What pressure gives Al2GaInO6 (R3) the volume per atom we are after

The question was at which pressure the volume per atom of Al2GaInO6 (R3) reaches 9.74 Å³, to within 0.01 Å³. I've tried to answer it with PBEsol calculations in VASP. The set-up only allows runs at 0, 2, 4 and 6 GPa, so I can't check any intermediate values.

To begin with I did a run at 4 GPa and got 9.64 Å³. So far the value had come out too low. As pressure lowers the volume per atom, the sensible next step was 0 GPa, and that run gave 9.82 Å³. A linear estimate from the last two points puts the target at roughly 1.8 GPa, so the next run was at 2 GPa, the closest available setting, giving 9.73 Å³. So 2 GPa does the job, giving 9.73 Å³ against the target of 9.74 Å³, and it took three runs.